## Finding a crystal with a chosen density among crystals of two elements

Among 11 crystals of two elements, we look for a density of 3.26 g/cm³. Anything within 0.30 g/cm³ will do. The density comes from PET-OMat-S calculations in UPET 0.3.1, done for one candidate after another.

To guide the choice, we use the mean atomic mass. It is known for all candidates, as listed below.

| candidate | mean atomic mass (u) |
|---|---|
| LaGa (Cmcm) | 104 |
| Si4C (R3m) | 25 |
| Ni3Ir (R-3m) | 92 |
| Co4W (I4/m) | 84 |
| Ge11Sn5 (Pm) | 87 |
| CoP2 (P2_1/c) | 40 |
| ZrTi2 (P6/mmm) | 62 |
| CuAg (P4/nmm) | 86 |
| Ag3Rh (Cu3Au type) | 107 |
| LiAg3 (Cu3Au type) | 83 |
| Ni3Cu (Cmmm) | 60 |

For crystals of two elements, past results show a trend. When the mean atomic mass is higher, the density is mostly higher as well. We let this guide the search.

First up: Ni3Ir. We get a density of 12.69 g/cm³. Too high, so the next pick has a lower mean atomic mass. That is Si4C, at 25 u, and it comes out at 2.57 g/cm³. Draw a straight line through the last two results. It puts the target at a mean atomic mass of about 30 u. Of the candidates left, CoP2 comes nearest, at 40 u. It gives 5.12 g/cm³. After three runs, the search stops here. The results so far and the search rule point to a mean atomic mass between 25 u and 40 u. None of the untried candidates has a value in that range. The closest result was that of Si4C, at 2.57 g/cm³.